### Setting the biaxial strain in the plane normal to [001] to match a wanted volume per atom for Mg2Ge (antifluorite)

We want to find the biaxial strain in the plane normal to [001] at which Mg2Ge (antifluorite) has a volume per atom of 21.02 Å³, give or take 0.07 Å³. The runs use LDA in the unnamed code. The settings available for a run are -2.5, -2, -1.5, -0.5, 0, +1, +1.5, +2, +2.5 and +3 %, and nothing in between.

At +2 %, the first calculation comes out at 21.37 Å³. The current result is too high. It is known that stretching a crystal usually gives it more volume, so the search continues with 0 %. This gives 20.70 Å³. Going by a straight line through the two latest results, the target should be at roughly +0.96 %. So we take +1 %, the nearest available, and obtain 21.03 Å³. This meets the target within the tolerance. The search took three runs in total.

For reference, here are all of the runs from this section in the order they were made.

```
strain (%)  volume per atom (Å³)
2                          21.37
0                          20.70
1                          21.03
```